Which of 12 point defects in crystals that contain carbon has a defect formation energy of 5.29 eV, within 0.30 eV? Defect formation energy is calculated one candidate at a time with PBE in GPAW. Outward shift of the neighbours for each candidate, from earlier calculations:

| candidate | crystal structure | defect | mean outward shift of neighbours (Å) |
|---|---|---|---|
| Zr4ZnGeC2 | P-6m2 | C vacancy, cell of 31 atoms | 0.1 |
| TiTaNbC3 | P3m1 | Nb-on-Ti antisite, cell of 24 atoms | 0.0 |
| GeC7 | P-43m | C-on-Ge antisite, cell of 64 atoms | -0.2 |
| ScAlCS | Pmm2 | S vacancy, cell of 31 atoms | 0.0 |
| SiC | P6_3mc | Si-on-C antisite (site 2 of 2), cell of 32 atoms | 0.2 |
| Si4GeC5 | R3m | Si vacancy (site 3 of 4), cell of 39 atoms | 0.3 |
| MgZrCu2C2 | P4/mmm | Mg-on-Zr antisite, cell of 24 atoms | 0.1 |
| Al4C3 | R-3m | Al vacancy (1-fold site), cell of 27 atoms | 0.2 |
| Si7Ge2C3 | Cm | C vacancy (site 2 of 3), cell of 35 atoms | -0.1 |
| Si3Ge4C | P3m1 | Si vacancy (site 1 of 3), cell of 31 atoms | -0.1 |
| Si4SnC5 | P3m1 | Si vacancy (site 1 of 4), cell of 29 atoms | 0.3 |
| Si3Ge5C4 | Pm | Si-on-C antisite (site 3 of 4), cell of 24 atoms | 0.2 |

The choice is guided by earlier results for point defects in crystals that contain carbon: where the outward shift of the neighbours is larger, the defect formation energy is mostly higher. Start with the Si vacancy in Si4SnC5. Its defect formation energy is 6.82 eV. The result is too high, so the Si-on-C antisite in SiC follows, its outward shift of the neighbours smaller at 0.2 Å. Result 5.22 eV. This is the crystal sought, found after two runs.